To find the strain along [001] under uniaxial stress at which the uniaxial stress of HfTi3Si4 (Pm) comes to -2.328 GPa (within 0.400 GPa), I did a series of MACE-MPA-0 calculations with MACE. Keep in mind that the calculations can only be done at -2.4, -1.2, +1.2 and +2.4 %.

At -2.4 %, the first result was -3.466 GPa. With the current value too low, and given that more stretching needs more tensile stress, the sensible next step was -1.2 %. It produced -1.693 GPa. Neither of the adjacent settings -2.4 % and -1.2 % gets within the tolerance, although -2.328 GPa lies between what they give. The best of them is -1.2 %, with -1.693 GPa. By linear interpolation the target would be reached at about -1.6 %, which is not one of the available settings.